Our goal here: a density of 5.85 g/cm³ for ZrSi2SnO8 (Immm), within 0.02 g/cm³, by choosing the right biaxial strain in the (001) plane. All runs are done with PBEsol in VASP. The available settings are -4.5, -3, -1.5 and 0 %. Nothing in between can be computed.

Our starting point is -3 %, with a result of 5.68 g/cm³. It helps to remember that stretching a crystal usually lowers its density. Our value is too low, so -4.5 % is the next setting on the right side, and it gives 5.84 g/cm³. The result lies within the tolerance, which completes the search.